Finding the biaxial strain in the (0001) plane at which LaLuO3 (P3m1) reaches a target density

The goal is a density of 8.51 g/cm³ for LaLuO3 (P3m1), within 0.01 g/cm³, by adjusting the biaxial strain in the (0001) plane. The runs below were done with PBE+D3(BJ) in Quantum ESPRESSO 7.5. Of all the settings one might want, only -1.2, 0, +1.2 and +2.4 % can actually be computed.

At 0 % the result is 8.42 g/cm³. So far the result is too low, and because stretching a crystal usually lowers its density, the search moves to −1.2 %. That run gives 8.51 g/cm³. That is within tolerance of the target, so the search stops here.